**In-plane stress of ZnHgS2 (P3m1) and the biaxial strain in the (10-10) plane required for a given value**

This entry determines, by calculations with PBE+D3(BJ) in SIESTA, the biaxial strain in the (10-10) plane that brings the in-plane stress of ZnHgS2 (P3m1) to 0.488 GPa within 0.080 GPa. Runs can be performed only at -1, -0.5, +0.5 and +1 %.

The first calculation, at -0.5 %, yields -0.459 GPa. The value so far is too low. Since more stretching needs more tensile stress, the next setting is +1 %, which gives 0.834 GPa.

Linear estimation from the last two runs suggests +0.60 %. Taking the nearest available setting, +0.5 %, one obtains 0.436 GPa. That result lies within the tolerance, and the search is complete.